Here is how I found the biaxial strain in the (111) plane at which PbS (rock salt) has a minimum direct gap of 0.673 eV, to within 0.010 eV. All runs were done with r2SCAN in the unnamed code. Runs are possible only at -2, -1, 0, +1 and +2 %, so that is the set of settings to choose from.

At 0 %, the first calculation came out at 0.692 eV. It was too high, and without a second point I had no idea which way to go, so I ran +2 % as well, giving 0.709 eV.

A straight line through the last two runs reaches the target at about -2.2 %, and the nearest setting available is -2 %, which gave 0.570 eV. Because the target falls between the values at -2 % and 0 %, the obvious next setting was -1 %, which gave 0.639 eV. No setting reached the target in the end. -1 % and 0 % are neighbours among the available settings, and 0.673 eV lies between their results, yet neither result falls within the tolerance. The closer of the two is 0 %, with 0.692 eV, and a straight line between them reaches the target at about -0.4 %.